Sought: a crystal among 8 crystals of space group Fm-3m whose minimum direct gap is 5.83 eV, within 0.09 eV. The minimum direct gap is obtained with DSH in VASP, for one candidate at a time. Prior to these calculations, all structures were relaxed with r2SCAN. Below, the mean atomic mass, already known for every candidate, is listed.

```
candidate  mean atomic mass (u)
Ba2ZrTiO6                    51
Ba2YSbO6                     58
Rb2SeCl6                     51
Ba2TiSnO6                    54
Ba2LuSbO6                    67
Ba2LaSbO6                    63
Ba2HfTiO6                    60
Rb2SnCl6                     56
```

In the earlier results for crystals of space group Fm-3m, the minimum direct gap was mostly larger for crystals whose mean atomic mass is higher. This trend guided the order in which candidates were examined. Ba2ZrTiO6 is calculated first. A minimum direct gap of 4.81 eV is obtained. A crystal with a higher mean atomic mass is required, as the last value is too low. Rb2SnCl6, whose mean atomic mass is 56 u, yields 5.78 eV. The target 5.83 eV is thereby met, so this crystal was taken as the one looked for.